At which biaxial strain in the (0001) plane does the mean nearest-neighbour distance of Hf5SnN8 (R-3m) reach 2.100 Å, within 0.001 Å? This section answers the question with MACE-MPA-0 calculations in MACE 0.3.16. You may choose only among -3, -2, -1 and 0 %, since no other settings can be run.

The search begins with a run at 0 %, which gives 2.109 Å.

At this point the value is too high. It is known that stretching a crystal usually moves its atoms apart, so the search moves to -1 %. The result there is 2.100 Å.

With this result close enough to 2.100 Å, the search ends after two runs.